Calculations with PBEsol+U in VASP were run to find the biaxial strain in the (0001) plane that brought the strain normal to the plane of LaCuO2 (R-3m) to -1.871 % within 0.200 %. The calculations could be set up at -2.4, -1.2, +1.2 and +2.4 % and at no other settings.

The search started at -2.4 %, which gave 1.889 %. The last result was too high. The next setting, -1.2 %, was chosen on the side indicated by the fact that a crystal that is stretched in a plane usually gets thinner across it. It gave 0.928 %.

A straight-line estimate through the last two results gave roughly +2.3 %. Rounded to the nearest available setting, +2.4 %, this yielded -1.801 %. The result met the target of -1.871 % within the tolerance, so no further runs were made.